Goal: the pressure at which the band gap of BeSe (NiAs type) reaches 0.721 eV, within 0.004 eV. Calculations with r2SCAN in the unnamed code answer this. Runs are possible only at 0, 2, 4, 6 and 8 GPa.

At 0 GPa, the first run gives 0.760 eV.

Result of the first run: too high, at the end of the range of settings. The search therefore continues on the one remaining side, with 2 GPa, which gives 0.738 eV.

The last two runs, joined by a straight line, point to about 3.5 GPa. The nearest setting available is 4 GPa, which gives 0.719 eV.

This meets the target: 4 GPa, with 0.719 eV, after three runs.